There are 15 crystals of space group P-3m1 to choose from. We want one whose effective hole mass is 1.2 mₑ, within 0.1 mₑ, and we calculate one candidate at a time with r2SCAN in GPAW 26.7.0. Before we begin, it helps to see what is known. Earlier calculations give the following band gaps for the candidates.

| candidate | band gap (eV) |
|---|---|
| BaSr2Sn3O9 | 1.96 |
| LaLuSc2O6 | 3.55 |
| CaMg2Bi2 | 1.12 |
| Ca2AsF | 0.35 |
| Na2PdC2 | 1.00 |
| Ba2SrSn3O9 | 1.75 |
| CdPb2Te3 | 0.31 |
| MgPb2Se3 | 0.69 |
| Hf2TiO6 | 2.25 |
| CaZn2As2 | 0.88 |
| SnPb2Te2Se | 0.52 |
| CaCd2P2 | 1.31 |
| Ca3SeO2 | 1.75 |
| CaMg2N2 | 2.77 |
| BaSr2Hf3O9 | 4.27 |

A trend from earlier results guides the choice. Among crystals of space group P-3m1, those whose band gap is larger mostly have an effective hole mass that is larger.

1. We begin with CaMg2N2. Its effective hole mass comes out as 0.6 mₑ.
2. The result falls short of the target. So we look for a larger band gap and take BaSr2Hf3O9, with 4.27 eV. Its result is 1.2 mₑ.

That is close enough to 1.2 mₑ, and the search ends with this crystal.